### Searching among crystals that contain nickel for a wanted formation energy

Which of 15 crystals that contain nickel has a formation energy of -0.444 eV/atom, within 0.030 eV/atom? We calculate the formation energy one candidate at a time with PBEsol in GPAW 26.7.0.

Here are the candidates with their known mean atomic masses:

\begin{tabular}{lr}
\hline
candidate & mean atomic mass (u) \\
\hline
LiGaNi3Cu3 (Amm2) & 55.42 \\
Co2NiPdSi4 (P1) & 49.41 \\
NiCuAgSn (Pmn2\_1) & 87.20 \\
NiCuSn (I4/mmm) & 80.32 \\
Fe3Co4Ni (Amm2) & 57.74 \\
Ti3Ga2Ni3B (Amm2) & 52.22 \\
NiCuIrMo (Pmmm) & 102.60 \\
MnFeCoNi (Pmmm) & 57.10 \\
MgTi4NiO8 (F-43m) & 28.75 \\
Co2NiRuSi8 (P2/m) & 41.86 \\
NiW2 (I4/mmm) & 142.12 \\
Fe4Co5Ni (Cmmm) & 57.67 \\
Ti4Ni5SiGe2 (C2) & 54.86 \\
CoNiRu2Ge4 (R-3m) & 76.29 \\
Co2Ni2PdPt (P3m1) & 89.46 \\
\hline
\end{tabular}

The choice is guided by earlier results for crystals that contain nickel, where a higher mean atomic mass mostly went along with a higher formation energy.

Candidate one: CoNiRu2Ge4. Result: -0.110 eV/atom. The value is above the target. A lower mean atomic mass is therefore sought, and Fe3Co4Ni (57.74 u) is calculated next, giving 0.057 eV/atom. Contrary to the rule of thumb, Fe3Co4Ni takes us further from the target. The mean atomic mass is clearly not the only factor, and we continue. To bring the value down, the next candidate needs a lower mean atomic mass. That is Co2NiRuSi8, with 41.86 u, which gives -0.483 eV/atom. Following a straight line through the last two points, we look for a mean atomic mass near 43.01 u. That leads to Co2NiPdSi4 (49.41 u), with a result of -0.547 eV/atom. Co2NiPdSi4 does not follow the rule of thumb: its result lies further from the target. Other things besides the mean atomic mass matter, and the search continues. Because the result is too low, Ti4Ni5SiGe2 is calculated next. Its mean atomic mass of 54.86 u is higher, and it yields -0.445 eV/atom. This is the crystal we were looking for, so the search ends here.